Question: at which biaxial strain in the (11-20) plane does the maximum atomic spin moment of CrTe (NiAs type) reach 3.38 μB, within 0.02 μB? Calculations with BLYP in VASP are used to find out. All calculations start from structures relaxed with PBEsol. We can set up runs at -2.4, -1.2, 0, +1.2 and +2.4 % and at no other setting.

Starting at 0 %, the calculation gives 3.21 μB. With the value below target, the next run goes to +1.2 % to see the trend. It gives 3.31 μB. A straight line through the last two runs reaches the target at about +2.0 %. The nearest available setting is +2.4 %, which gives 3.39 μB. Close enough to 3.38 μB. Stopped after three runs.